We want to find the thickness of a film with (11-20) faces at which Y (hcp) has a work function of 3.040 eV, give or take 0.010 eV. The runs use PBEsol in GPAW 26.7.0. Only the following settings are available for runs: 3.6, 5.4, 7.2 and 9 Å.

To begin, we calculate at 3.6 Å. The result is 2.841 eV. With the first run at the end of the range already too low, every remaining candidate lies on one side. The workflow picks 5.4 Å and obtains 2.940 eV. That moved in the right direction, though not far enough. The next run is at 7.2 Å, further on, and gives 2.986 eV. The direction is right and the step was too short. Going on to 9 Å, we get 3.036 eV. That is close enough to 3.040 eV, and the search ends after four runs.